**Which of the films with (001) faces has the electron affinity I need**

I looked for a crystal among 12 films with (001) faces with an electron affinity of 4.0 eV, give or take 0.2 eV. Each candidate was calculated in turn with PBEsol in VASP 6.6.1. Earlier calculations already give the band gap for all candidates. Here they are:

| candidate | crystal structure | film | band gap (eV) |
|---|---|---|---|
| Bi2O3(001) | Pccn | 11.2 Å | 1.69 |
| SrS(001) | rock salt | 17.9 Å | 2.28 |
| PtI2(001) | P2_1/c | 10.2 Å | 0.55 |
| ZrS2(001) | P2_1/c | 12.4 Å | 0.98 |
| MnO2(001) | Pnma | 4.6 Å | 0.50 |
| CrO2(001) | P4_2/mnm | 5.8 Å | 0.56 |
| SiO2(001) | – | 9 Å, O at the surface | 3.64 |
| Pb4TeSe2S(001) | C2/m | 21.3 Å | 0.55 |
| ScInN2(001) | I4_1/amd | 9.1 Å | 0.23 |
| Ba2SnO4(001) | I4/mmm | 13.3 Å | 2.48 |
| RbCl(001) | rock salt | 19.6 Å | 4.79 |
| AlGaS3(001) | C2/m | 20.3 Å | 1.23 |

In earlier results for films with (001) faces, the electron affinity is mostly smaller when the band gap is larger. This trend guides the choice.

I started with SrS(001), which gives 2.3 eV. That is too low, so next is a crystal with a smaller band gap: CrO2(001), with 0.56 eV. It gives 5.6 eV. By a straight line through the two latest results, the target lies near a band gap of 1.39 eV. So next is AlGaS3(001), at 1.23 eV: 5.3 eV. To bring the value down I chose Bi2O3(001), with a larger band gap (1.69 eV). It gives 3.9 eV. That is close enough to 4.0 eV, so the search ends with this crystal.